Identifying a crystal with a given density of states near the Fermi level among crystals that contain ruthenium

Which of 10 crystals that contain ruthenium has a density of states near the Fermi level of 1.356 states/eV per atom (tolerance 0.040 states/eV per atom)? Candidates are evaluated sequentially with PBE in CP2K. The calculations used structures relaxed at the LDA level. For guidance, the already known mean atomic mass of the candidates is tabulated below.

| candidate | structure | mean atomic mass (u) |
|---|---|---|
| Co4Ru3 | C2/m | 77 |
| La2AlRuO6 | Fm-3m | 50 |
| RhRu2 | C2/c | 102 |
| Ni2Pt3Ru5 | P2/m | 121 |
| NbRuO4 | Cmmm | 43 |
| Sr2TiRuO6 | P4/mmm | 42 |
| Ru2SnPbO6 | P4/mmm | 62 |
| ZrRu2MoN2 | P4mm | 70 |
| TiPdRuSi6 | P3m1 | 47 |
| ZrRuPb2O6 | P4/mmm | 70 |

Candidates are ordered using a trend found earlier for crystals that contain ruthenium, in which a higher mean atomic mass mostly goes with a higher density of states near the Fermi level. The search starts with ZrRuPb2O6: 0.487 states/eV per atom. The last value lies below the target. Moving to a higher mean atomic mass, Ni2Pt3Ru5 (121 u) is calculated, and 1.338 states/eV per atom is obtained. As this result lies within tolerance of the target value, this crystal is the one sought.